# The biaxial strain in the (001) plane required for a chosen strain normal to the plane in GaIn2As3 (I-4m2)

The problem is to find the biaxial strain in the (001) plane at which the strain normal to the plane of GaIn2As3 (I-4m2) reaches 1.6 %, within 0.3 %. Calculations with PET-OMAD-S in UPET are used to answer it. Runs may be carried out at -3, -1.5, +1.5 and +3 %, and at no other settings.

Starting at +1.5 %, we obtain -1.7 %.

Because a crystal that is stretched in a plane usually gets thinner across it, a result that is too low tells us on which side of the current setting to look. The next run uses -1.5 % and yields 1.6 %.

This agrees with the target within the tolerance, and the search concludes.